I searched for the pressure at which the lattice parameter a of Si7Ge3C4 (R3m) comes to 3.0478 Å, with a tolerance of 0.0006 Å, running rev-vdW-DF2 in VASP. Keep in mind that I can only compute at 0, 0.5, 1 and 1.5 GPa.

First I tried 1 GPa. That gives 3.0407 Å. The result so far is too low, and pressure usually shortens the lattice parameters. That points to 0.5 GPa, and the run there gave 3.0439 Å. The straight line through the last two results hits the target around -0.11 GPa. The closest setting is 0 GPa, and that gives 3.0481 Å. This is close enough to 3.0478 Å, so no further runs were needed.